## Band gap across crystals of two elements: locating a target value

The question is which of 11 crystals of two elements has a band gap of 8.5 eV, within 0.2 eV. The band gap is calculated with HSE06@PBE in GPAW 26.7.0, one candidate at a time. The calculations rest on structures relaxed earlier with PBEsol. For all candidates, the mean atomic mass is available beforehand:

```json
[
  {"candidate": "ZnSe2", "structure": "Pa-3", "mean atomic mass (u)": 74.4},
  {"candidate": "Ga2O3", "structure": "R-3", "mean atomic mass (u)": 37.5},
  {"candidate": "TeO2", "structure": "P2_12_12_1", "mean atomic mass (u)": 53.2},
  {"candidate": "SiSn", "structure": "R-3m", "mean atomic mass (u)": 73.4},
  {"candidate": "Rb2O", "structure": "antifluorite", "mean atomic mass (u)": 62.3},
  {"candidate": "La2O3", "structure": "Pbcn", "mean atomic mass (u)": 65.2},
  {"candidate": "PbSe", "structure": "P6_3/mmc", "mean atomic mass (u)": 143.1},
  {"candidate": "CO2", "structure": "P6_222", "mean atomic mass (u)": 14.7},
  {"candidate": "AlSb", "structure": "wurtzite", "mean atomic mass (u)": 74.4},
  {"candidate": "Rb2Se", "structure": "antifluorite", "mean atomic mass (u)": 83.3},
  {"candidate": "ZrO2", "structure": "Pnma", "mean atomic mass (u)": 41.1}
]
```

Among crystals of two elements, a higher mean atomic mass mostly goes with a smaller band gap, according to earlier results. The search uses this trend to pick the next candidate.

The search opens with Ga2O3, at 4.4 eV. Since the result falls short of the target, the next choice is CO2, whose mean atomic mass of 14.7 u is lower. It yields 8.6 eV. This crystal meets the target of 8.5 eV, so the search ends after two runs.